## Selection among crystals that contain oxygen by band gap

Calculations with RS-DDH in the unnamed code are used to find, among 9 crystals that contain oxygen, one with a band gap of 2.616 eV within 0.100 eV. Each calculation treats a single candidate. The structures used here are those obtained earlier by relaxation with r2SCAN. Known values of the mean atomic mass for the candidates are as follows.

```json
[
  {"candidate": "YCuO2 (R-3m)", "mean atomic mass (u)": 46.1},
  {"candidate": "InCuO2 (R-3m)", "mean atomic mass (u)": 52.6},
  {"candidate": "Ag3PO4 (R3c)", "mean atomic mass (u)": 52.3},
  {"candidate": "ZnGeO3 (R-3)", "mean atomic mass (u)": 37.2},
  {"candidate": "TaNbGa2O8 (Cm)", "mean atomic mass (u)": 45.1},
  {"candidate": "Ba2CuO2F (R-3m)", "mean atomic mass (u)": 64.9},
  {"candidate": "Sc2SiSnO7 (Cm)", "mean atomic mass (u)": 31.7},
  {"candidate": "BaSnO3 (cubic perovskite)", "mean atomic mass (u)": 60.8},
  {"candidate": "SrZnO2 (Cmcm)", "mean atomic mass (u)": 46.2}
]
```

Within crystals that contain oxygen, those with a higher mean atomic mass have in earlier results mostly shown a smaller band gap. The next candidate is chosen with this in mind. The first calculation, for InCuO2, yields a band gap of 2.027 eV. The value lies below the target. Choosing a lower mean atomic mass, the next candidate is SrZnO2 at 46.2 u, giving 4.546 eV. A straight line through the last two results places the target at a mean atomic mass of about 51.1 u. Of the remaining candidates, Ag3PO4 comes nearest (52.3 u), and it gives 2.669 eV. The search ends with Ag3PO4, which gives 2.669 eV and thus meets the target of 2.616 eV.